**Setting the transverse strain of SrTiO3 (cubic perovskite) by strain along [110] under uniaxial stress**

Objective: find the strain along [110] under uniaxial stress at which the transverse strain of SrTiO3 (cubic perovskite) reaches -0.51 %, within 0.06 %. Method: MACE-MPA-0 calculations in MACE 0.3.16. Calculations can be carried out for -2.4, -1.2, +1.2 and +2.4 % only, and at no other setting.

The first run, at +1.2 %, gives -0.28 %. Value so far: too high. Known behaviour: a crystal that is stretched in one direction usually shrinks across it. Next setting: +2.4 %, result -0.55 %. The target of -0.51 % is met within tolerance, and the search stops here. Interpolation between the runs puts exactly -0.51 % at about +2.22 %.